Search among single layers for a specified value of the ionisation energy

Which of 10 single layers has an ionisation energy of 4.79 eV, to within 0.07 eV, is determined by calculating one candidate after another with LDA in Quantum ESPRESSO. The crystal structures were relaxed beforehand with rev-vdW-DF2. The following table lists the band gap of the candidates as determined in earlier calculations.

| candidate | band gap (eV) |
|---|---|
| PbHClO | 3.26 |
| Si3H | 0.79 |
| TlF | 3.49 |
| PbO | 2.57 |
| PbI2 | 2.41 |
| SnO | 2.94 |
| MnCl2 | 1.31 |
| Sn2TeSe | 0.34 |
| Ge2TeSe | 0.56 |
| Pb2TeSe | 0.80 |

Candidates were chosen with reference to earlier results for single layers, which show that a larger band gap mostly goes with a higher ionisation energy. A first calculation is performed for PbO and yields an ionisation energy of 4.90 eV. With the result above the target, PbI2 is selected next for its smaller band gap of 2.41 eV. This yields 6.57 eV. The rule of thumb is not followed by PbI2, whose result moved away from the target. Factors other than the band gap therefore play a role, and the search is continued. As the value exceeds the target, a candidate with a smaller band gap is chosen, namely Sn2TeSe (0.34 eV), which yields 4.32 eV. The straight line through the latest two results reaches the target near a band gap of 0.77 eV. Si3H, whose band gap of 0.79 eV is the closest of the remaining candidates, is calculated next and gives 4.74 eV. This is within the tolerance of the target, 4.79 eV, and this crystal is therefore identified as the one sought. The search ended after four runs.